This search looks for the biaxial strain in the (0001) plane at which the density of Al2Ga2Ni7 (P-6m2) comes to 7.49 g/cm³, within 0.02 g/cm³. Each run uses PET-OMat-S in UPET. Only the values -3, -2, -1 and 0 % can be sampled in the calculations.

The starting point is 0 %. It gives 7.38 g/cm³. The value is too low at this point. We moved to −2 %, since stretching a crystal usually lowers its density. The new value is 7.60 g/cm³.

From a straight line through the last two points, the target lies at about −1.0 %. The run at −1 % gives 7.49 g/cm³. The result is within the tolerance, so the search stops. In total we made three runs.

The following table gives all runs above, in the sequence in which they were made.

| strain (%) | density (g/cm³) |
|---|---|
| 0 | 7.38 |
| −2 | 7.60 |
| −1 | 7.49 |